Finding the share of Si replaced by Ge that gives HfSiS (P4/nmm) a chosen volume per atom

The aim is a volume per atom of 16.71 Å³ for HfSiS (P4/nmm), within 0.03 Å³, and the setting to vary is the share of Si replaced by Ge. Each run is a PET-OMAD-S calculation in UPET 0.3.1. For this question I work with the settings 0, 25, 50, 75 and 100 % only, because those are the ones at which a run can be done.

At 25 % I obtain 16.38 Å³.

That is too low, and a single run does not tell me which way to go, so I try 75 % next. This gives 16.73 Å³.

This is near enough to 16.71 Å³, and the search is finished.